# Finding the biaxial strain in the (110) plane that gives LiMgN (half-Heusler) a chosen density

What biaxial strain in the (110) plane gives LiMgN (half-Heusler) a density of 2.517 g/cm³, within 0.005 g/cm³? PET-MAD-S 1.6 calculations in UPET 0.3.1 provide the answer. Calculations are available only at -2.4, -1.6, -0.8 and 0 %.

A first run at 0 % yields 2.487 g/cm³. -1.6 % comes next and gives 2.553 g/cm³. It was chosen because the value so far is too low and stretching a crystal usually lowers its density. By a straight line through the last two points the target lies at about -0.73 %. The run at -0.8 %, nearest to it, gives 2.520 g/cm³. That lies close enough to the target of 2.517 g/cm³, and the search stops here.

The following table gives every run in the sequence in which it was carried out.

```
strain (%)  density (g/cm³)
0                     2.487
-1.6                  2.553
-0.8                  2.520
```